### Tuning the lattice parameter c of Cr2Al (I4/mmm) by pressure

This search determines the pressure that gives Cr2Al (I4/mmm) a lattice parameter c of 8.60 Å within 0.01 Å. Each run is an r2SCAN calculation in the unnamed code. Results can be obtained for 0, 2, 4 and 6 GPa, and for no setting in between or beyond.

The initial run is at 0 GPa. It gives 8.64 Å. The last result is too high. Given that pressure usually shortens the lattice parameters, the search moves to 4 GPa. This setting yields 8.57 Å.

Fitting a straight line to the last two results puts the target near 2.3 GPa. The run is made at 2 GPa, the nearest available setting, giving 8.60 Å. With this result the target of 8.60 Å is met within the tolerance, after three runs in total.